## Screening crystals that contain indium by density

We search 12 crystals that contain indium for a density of 7.95 g/cm³, allowing 0.30 g/cm³. One candidate at a time is calculated with r2SCAN+SOC in the unnamed code.

Known values of the mean atomic mass for the candidates are listed here.

```json
[
  {"candidate": "In3Rh2", "structure": "P-3m1", "mean atomic mass (u)": 110.06},
  {"candidate": "GaIn3N4", "structure": "Pm", "mean atomic mass (u)": 58.78},
  {"candidate": "In5Ag", "structure": "P4/mmm", "mean atomic mass (u)": 113.66},
  {"candidate": "In2AuBiSe2", "structure": "I-4m2", "mean atomic mass (u)": 132.26},
  {"candidate": "InSe", "structure": "rock salt", "mean atomic mass (u)": 96.90},
  {"candidate": "Y2InPb5", "structure": "I4/mmm", "mean atomic mass (u)": 166.08},
  {"candidate": "In3Ir2", "structure": "P-3m1", "mean atomic mass (u)": 145.78},
  {"candidate": "InRu2W", "structure": "Heusler", "mean atomic mass (u)": 125.20},
  {"candidate": "InMo3", "structure": "P4/mmm", "mean atomic mass (u)": 100.67},
  {"candidate": "Cs2YInBr6", "structure": "Fm-3m", "mean atomic mass (u)": 94.90},
  {"candidate": "InCd2N", "structure": "R-3m", "mean atomic mass (u)": 88.41},
  {"candidate": "Ga3InSb2AsP", "structure": "Cm", "mean atomic mass (u)": 84.18}
]
```

For crystals that contain indium, earlier results link mean atomic mass and density: where the mean atomic mass is higher, the density is mostly higher. This trend guides the choice. Starting with Ga3InSb2AsP, the density comes out as 5.29 g/cm³. The result is too low. With a higher mean atomic mass of 110.06 u, In3Rh2 is next and gives 9.54 g/cm³. The linear estimate from the last two results places the target near a mean atomic mass of 100.38 u. The closest candidate left is InMo3 (100.67 u), which yields 9.83 g/cm³. The result for InMo3 moved away from the target, against the rule of thumb. So the mean atomic mass is not all that counts, and the search goes on. Being above the target, this points to a crystal with a lower mean atomic mass, and InCd2N, at 88.41 u, yields 7.83 g/cm³. That meets the tolerance. The search ends here after four runs.